Selecting among crystals that contain calcium by formation energy

Out of 9 crystals that contain calcium, one with a formation energy of -0.560 eV/atom is wanted, within 0.080 eV/atom. The formation energy of each candidate is calculated separately, with LDA in CP2K. For each candidate, the volume per atom has been calculated before. These values are collected in the table below.

```
candidate     structure  volume per atom (Å³)
CaIn2O4          spinel                 14.02
Ca3ZnO4            R-3m                 12.14
CaMgAl8Co2         Cmmm                 16.89
CsKCa2P2           Pmmm                 33.64
CaZnO2            P-4m2                 12.46
CaSiAs2           I-42d                 22.78
CaZnO2             Cmmm                 14.58
CaAl2       cubic Laves                 20.09
CaSi2              R-3m                 20.81
```

For crystals that contain calcium, earlier results indicate that the formation energy is mostly higher where the volume per atom is larger. The choice of candidates follows this trend. The search begins with CaZnO2 (P-4m2). Its formation energy is -2.310 eV/atom. The result is below the target. We therefore move to a crystal with a larger volume per atom, namely CaSiAs2 (22.78 Å³), which gives -0.586 eV/atom. This crystal meets the requirement, and the search ends here.